Screening crystals with the Heusler structure that contain cobalt by formation energy

Out of 13 crystals with the Heusler structure that contain cobalt, we want one whose formation energy comes to -0.359 eV/atom, with a tolerance of 0.050 eV/atom. The formation energy is computed with PBE in VASP 6.6.1, one candidate after another. Here are the volumes per atom of the candidates, all from earlier calculations.

```
candidate  volume per atom (Å³)
Cr2TlCo                   15.62
CoAg2Ru                   15.44
InFeCo2                   13.33
Al2CoRu                   12.64
VCo2Si                    11.40
Cr2CoPb                   15.89
VCo2Sn                    13.62
CoRu2Sn                   14.86
CdFeCo2                   13.27
AlFeCo2                   11.55
VCo2Ge                    12.00
CoCu2Ru                   12.46
VCo2Pb                    14.36
```

The choice is guided by what earlier results show for crystals with the Heusler structure that contain cobalt: where the volume per atom is larger, the formation energy is mostly higher as well.

We start with VCo2Pb, which gives 0.288 eV/atom. We are above the target. The next crystal, VCo2Ge, has a smaller volume per atom (12.00 Å³) and gives -0.241 eV/atom. The last two results give a linear estimate of about 11.47 Å³ for the volume per atom. Of the crystals still left, VCo2Si is closest at 11.40 Å³. Its result is -0.441 eV/atom. A straight line through the last two results puts the target at a volume per atom of about 11.65 Å³. Among the remaining candidates, AlFeCo2 comes nearest (11.55 Å³), and it gives -0.363 eV/atom. This is the one we were looking for, found after four runs.